## Search over share of Te replaced by Se for a target mean nearest-neighbour distance of WMoTe4 (single layer)

Target: mean nearest-neighbour distance of WMoTe4 (single layer) equal to 2.53 Å (tolerance 0.01 Å). Varied: share of Te replaced by Se. Method: PET-MAD-S 1.6, UPET. Runs exist for 0, 37.5, 50, 75 and 100 % only. Other settings are not covered.

Starting value: 2.72 Å at 0 %. 37.5 % is run second. The first run used an extreme setting and gave too high a value, which leaves only settings on one side. The value for 37.5 % is 2.61 Å. A linear estimate based on the last two runs gives 65 %. The closest available setting is 75 %. It yields 2.56 Å. The last two runs, joined by a straight line, give an estimate of 98 %. At 100 %, the nearest setting available, the result is 2.53 Å. This is within the tolerance, and the search ends.